# Searching crystals of space group P-3m1 for a target density of states near the Fermi level

Here, 10 crystals of space group P-3m1 are candidates. One of them should have a density of states near the Fermi level of 1.933 states/eV per atom, within 0.060 states/eV per atom. The candidates are calculated one by one with revPBE, using GPAW. Relaxation of the structures was done beforehand, with PBEsol. The mean atomic mass is already known for each candidate. It is listed below.

| candidate | mean atomic mass (u) |
|---|---|
| Pd2Pt | 136.0 |
| TiCdAg2O4 | 55.0 |
| Ce2O3 | 65.6 |
| NiPd | 82.6 |
| MgHfCu2Se4 | 80.7 |
| MgHfCu2S4 | 57.3 |
| Nb3CN2 | 53.1 |
| Nb3P2C | 58.8 |
| TiAg2HgO4 | 66.0 |
| AlCo2Si2 | 40.2 |

Among crystals of space group P-3m1, a higher mean atomic mass has mostly been found together with a higher density of states near the Fermi level. The choice of candidates is guided by this.

The first candidate is AlCo2Si2. Its density of states near the Fermi level comes out as 0.292 states/eV per atom. The value is too low. The next candidate, NiPd, has a higher mean atomic mass (82.6 u). For it, 1.897 states/eV per atom is obtained. This crystal meets the requirement. The search is finished after two runs.